## Control of the biaxial strain in the (0001) plane to set the density of states near the Fermi level of NbWTe4 (P-6m2)

Calculations with rev-vdW-DF2 (Quantum ESPRESSO) are used to find the biaxial strain in the (0001) plane that brings the density of states near the Fermi level of NbWTe4 (P-6m2) to 0.611 states/eV per atom, within 0.007 states/eV per atom. Calculations are available only at the following settings: -3, -2, -1 and 0 %.

The search starts at 0 %, giving 0.573 states/eV per atom. With the first result, obtained at the end of the range, lying below the target, the remaining candidates all lie on one side. -1 % follows and yields 0.609 states/eV per atom. This lies within the tolerance, and the search ends.